### Matching a target change in volume per atom within boron-doped crystals that contain nitrogen

We search among 10 boron-doped crystals that contain nitrogen for a crystal with a change in volume per atom of −2.767 %, within 0.200 %. We calculate the change in volume per atom for one candidate at a time with PBEsol in VASP. Earlier calculations give the following values of distance to the site's neighbours for the candidates.

\begin{tabular}{lrrr}
\hline
candidate & crystal structure & defect & mean distance to neighbours (Å) \\
\hline
Si5SnN8 & Pm & B-doped, cell of 28 atoms & 1.663 \\
Si3N4 & P31c & B-doped, cell of 28 atoms & 1.599 \\
Ti4CN & I-4m2 & B-doped, cell of 30 atoms & 2.149 \\
NbMo2CN2 & P-6m2 & B-doped, cell of 24 atoms & 2.198 \\
ZrN & rock salt & B-doped, cell of 32 atoms & 2.296 \\
Zr2HfNbN4 & P-6m2 & B-doped, cell of 32 atoms & 2.272 \\
Nb2MoN3 & P-6m2 & B-doped, cell of 24 atoms & 2.218 \\
HfTi2CN2 & I4/mmm & B-doped, cell of 30 atoms & 2.216 \\
Zr2NbN3 & P-3m1 & B-doped, cell of 24 atoms & 2.297 \\
Zr3HfCN3 & P3m1 & B-doped, cell of 32 atoms & 2.316 \\
\hline
\end{tabular}

For boron-doped crystals that contain nitrogen, a larger distance to the site's neighbours mostly goes with a larger change in volume per atom in earlier results. We use this trend to choose the next candidate.

1. The first candidate is B-doped Ti4CN, whose change in volume per atom comes out at 1.286 %.
2. The result lies above the target, which points to B-doped Si3N4 with its smaller distance to the site's neighbours of 1.599 Å. It yields −2.734 %.

This crystal fulfils the criterion, which concludes the search.